This search looks for the biaxial strain in the (001) plane that gives AlAgTe2 (I-42d) a band gap of 1.80 eV. The tolerance is 0.01 eV. Each run uses HSE06@PBE in GPAW 26.7.0. The geometries were not relaxed in these runs. They had been relaxed with PBE before. Only 0, +0.75, +1.5 and +2.25 % can be used. Other settings are not available for runs.

The opening run uses 0 %. It yields 1.86 eV. No setting lies past the one used first. That first value was too high. The search can therefore move in one direction only. It moves to +0.75 %, which gives 1.83 eV. A straight line through the last two runs reaches the target at about +1.50 %. The nearest available setting is +1.5 %. It gives 1.80 eV. This lies within the tolerance. The search took three runs.